Calculations with MACE-MPA-0 in MACE are used to determine the pressure at which Al2Ni5Pt (R-3m) has a volume per atom of 11.742 Å³, within 0.020 Å³. Runs can be carried out at 0, 2, 4 and 6 GPa, and at no other settings.

At 2 GPa, the initial calculation yields 11.973 Å³. As the result is too high and pressure lowers the volume per atom, the search moves to 4 GPa. That run gives 11.853 Å³. From a straight line through the latest two points, the target is expected at about 5.8 GPa. The next run therefore uses 6 GPa, the closest available setting, and yields 11.741 Å³. In total three runs were needed, as this result falls within the tolerance.